A crystal with a target formation energy among crystals that contain calcium

The question is which of 16 crystals that contain calcium has a formation energy of −1.82 eV/atom, within 0.09 eV/atom. The formation energy is calculated with PBE in VASP, one candidate at a time.

Previous calculations provide the volume per atom for all candidates, as follows:

\begin{tabular}{lrr}
\hline
candidate & structure & volume per atom (Å³) \\
\hline
CaBe2CS & P3m1 & 13.0 \\
Ca3Hf3Al2C2 & P-4m2 & 20.6 \\
BaCaHf2O6 & Imm2 & 14.0 \\
CaMg7Sn4 & P-43m & 27.5 \\
Ca4Mn4P3 & Cmcm & 19.1 \\
Ca2CuOsO6 & Fm-3m & 12.2 \\
Ca2VSbO6 & I4/m & 12.1 \\
CaSi2 & R-3m & 22.5 \\
CaZn2SnO4 & C2/m & 13.3 \\
CaZn2O3 & P3m1 & 14.2 \\
Ca3Al4Ni8 & P6\_3mc & 15.5 \\
Ca4SeCI2 & C2/m & 28.1 \\
Ca2ZnNi2 & C2/c & 19.4 \\
CaAl4PbTe8 & P422 & 32.6 \\
CaIrSi3 & I4mm & 17.6 \\
CaSi4 & Fmmm & 18.7 \\
\hline
\end{tabular}

In earlier results for crystals that contain calcium, the formation energy was mostly higher where the volume per atom was larger. I took this as the guide for the search.

BaCaHf2O6 comes first. The calculation gives −3.35 eV/atom. Below the target. CaSi2 has a larger volume per atom, 22.5 Å³, and gives −0.38 eV/atom. The last two results give a linear estimate of about 18.4 Å³ for the volume per atom. Among the remaining candidates, CaSi4 is nearest at 18.7 Å³. It gives −0.06 eV/atom. Against the rule of thumb, CaSi4 moved the value away from the target. The volume per atom evidently does not decide alone. I continued from there. Since the value is too high, the next choice is Ca3Al4Ni8, whose volume per atom is smaller at 15.5 Å³. The result is −0.41 eV/atom. The result is above the target, so I took CaZn2O3, with a smaller volume per atom of 14.2 Å³. It gives −1.83 eV/atom. This is the crystal I was looking for, so the search ends here.